Finding the biaxial strain in the (001) plane that gives HfO2 (rutile) the wanted minimum direct gap

We want the biaxial strain in the (001) plane at which HfO2 (rutile) has a minimum direct gap of 3.813 eV, to within 0.009 eV. To find it we run PBE in VASP at several settings. Only 0, +1.2, +2.4 and +3.6 % are available as settings for a run.

A first calculation at 0 % yields 3.895 eV.

The first run sat at one end of the available range and came out too high, so only settings on one side remain. The next run uses +1.2 % and gives 3.819 eV. That is within the tolerance, so the search ends here.